Among 12 crystals of four elements, the workflow searches for one with a minimum direct gap of 5.3 eV within 0.2 eV. The minimum direct gap is obtained from HSE06@PBE calculations in GPAW, one candidate at a time. The crystal structures used here were relaxed beforehand with r2SCAN. The mean atomic mass of each candidate is already known and is listed below.

| candidate | structure | mean atomic mass (u) |
|---|---|---|
| KCSN | Pbcm | 24 |
| TaNbAl2O8 | Pnc2 | 38 |
| Na2SrSnS4 | I-42m | 48 |
| K2AgBiCl6 | Fm-3m | 61 |
| SrAgSCl | P4/nmm | 66 |
| NaHSO4 | P2_1/c | 17 |
| Mg2GaAgSe4 | Pmn2_1 | 68 |
| AlGaInP3 | Cm | 51 |
| HfSi2SnO8 | P2 | 40 |
| Na4WMoO8 | F-43m | 36 |
| Al3Ga3Sb4As2 | Cm | 77 |
| AlIn2AsP2 | P3m1 | 66 |

In earlier results for crystals of four elements, the minimum direct gap mostly falls as the mean atomic mass rises, so that a higher mean atomic mass goes with a smaller minimum direct gap. The candidates are chosen accordingly.

1. The first candidate is Al3Ga3Sb4As2, with a calculated minimum direct gap of 1.0 eV.
2. Since the value is too low, a candidate with a lower mean atomic mass is chosen next. This is HfSi2SnO8, whose mean atomic mass is 40 u, and its result is 5.5 eV.

With this result inside the tolerance, the crystal is identified, and the workflow stops after two runs.